Finding the biaxial strain in the (0001) plane that gives Si3Sn (P3m1) the wanted density

The question here is at which biaxial strain in the (0001) plane the density of Si3Sn (P3m1) reaches 3.562 g/cm³, within 0.007 g/cm³. I answer it with calculations using PET-OMat-S in UPET 0.3.1. Runs are possible only at the following settings: -2.4, -1.6, -0.8 and 0 %.

Starting at 0 %, the calculation gives 3.521 g/cm³. The value so far is too low. Since stretching a crystal usually lowers its density, the next run moves to −0.8 %, which gives 3.565 g/cm³. The target of 3.562 g/cm³ is now met within the tolerance, so the search ends after two runs.